# Screening mean nearest-neighbour distances of crystals of space group P6_3/mcm

Search among 9 crystals of space group P6_3/mcm for one with a mean nearest-neighbour distance of 2.82 Å, with a tolerance of 0.02 Å. The mean nearest-neighbour distance of each candidate is calculated in turn, with PBE in VASP.

Candidates and their known mean atomic mass:

```
candidate  mean atomic mass (u)
Sc5NiSb3                   72.1
Ti3V2Ge3                   57.9
Nb5P6                      59.1
W5N6                       91.2
Zr5CuSb3                   98.3
Zr5AgSb3                  103.3
Zr3Ta2Si3                  90.0
Ta3SnS6                    85.4
La5Bi3                    165.2
```

Earlier results for crystals of space group P6_3/mcm show that those with a higher mean atomic mass mostly have a larger mean nearest-neighbour distance. This guides the choice among the candidates. Starting with La5Bi3, the result is 3.32 Å. Above target, so the next pick is Zr5AgSb3, whose mean atomic mass, 103.3 u, is lower. Result: 2.92 Å. A linear estimate from the last two results places the target near a mean atomic mass of 87.8 u. The closest remaining candidate is Zr3Ta2Si3 (90.0 u), which gives 2.71 Å. The two most recent results, joined by a straight line, point to a mean atomic mass of roughly 97.0 u. Zr5CuSb3, with 98.3 u, is the nearest remaining candidate, and its calculation gave 2.84 Å. Found it. This crystal meets the tolerance after four runs.